### Which of the films that contain magnesium has the wanted ionisation energy

Which of 14 films that contain magnesium has an ionisation energy of 8.40 eV, within 0.10 eV? We calculate the ionisation energy for one candidate at a time with LDA in CP2K. Earlier calculations give the band gap for every candidate. These values are collected in the following table.

```
candidate         crystal structure                     film  band gap (eV)
Mg2ZnSnO4(110)                    –   8 Å, Sn at the surface          1.837
MgSnO3(0001)                    R-3                    4.7 Å          3.086
MgF2(001)                    rutile                    6.2 Å          6.028
MgTe(10-10)               NiAs type                   14.5 Å          0.995
MgZnGe3O8(100)                    –  10 Å, Zn at the surface          3.196
MgZnSeS(11-20)                 P3m1                    6.1 Å          2.607
MgZnO2(110)                  P4/mmm                    8.6 Å          1.238
MgZn2CdO4(11-20)               P3m1                    4.9 Å          1.572
Mg2ZnO3(001)                      –   9 Å, Mg at the surface          1.064
CaMgZnO3(001)                     –   9 Å, Ca at the surface          1.428
MgGe3SnO8(100)                    –  10 Å, Sn at the surface          3.396
MgSiO3(001)                    Pnma                    7.1 Å          3.442
Mg2ZnGeO4(110)                    –   8 Å, Ge at the surface          1.984
Mg3Zn2O5(010)                  Immm                    6.4 Å          2.348
```

Earlier results for films that contain magnesium show that those with a larger band gap mostly have a higher ionisation energy. This guides the choice of the next candidate. For MgZnO2(110), the first candidate, the calculation gives 4.73 eV. This is too low, so the next candidate has a larger band gap: MgF2(001), with 6.028 eV. It gives 8.43 eV. The result matches the target of 8.40 eV, so this is the crystal sought. The search ends after two runs.